At which biaxial strain in the (001) plane does the density of Cr2MoSi6 (C222) reach 5.95 g/cm³, within 0.01 g/cm³? This is answered with PET-OMAD-S+D3(BJ) calculations in UPET. Runs are available only at -2.4, -1.6, -0.8 and 0 %.

First run, at 0 %: 5.76 g/cm³. The value is too low. Since stretching a crystal usually lowers its density, the next setting is -0.8 %, which gives 5.82 g/cm³. By a linear estimate the target lies at about -2.53 %. The next run is at the nearest available setting, -2.4 %: 5.96 g/cm³. The target is 5.95 g/cm³, and this result is within tolerance. The search ends after three runs.